Here we search for the pressure that gives LaAu (Cmcm) a mean nearest-neighbour distance of 3.059 Å, with a tolerance of 0.001 Å, by running WC calculations in SIESTA. Runs are available at 0, 0.5, 1 and 2 GPa and at no other settings.

To begin, we try 0 GPa. The result is 3.076 Å. A value that is too high can be corrected with some basic physics: pressure usually brings the atoms closer together. So we move to 0.5 GPa. This gives 3.072 Å. A linear estimate from the last two runs points to about 2.12 GPa. The nearest setting available is 2 GPa, and there the result is 3.059 Å. This lies within the tolerance, so we are done.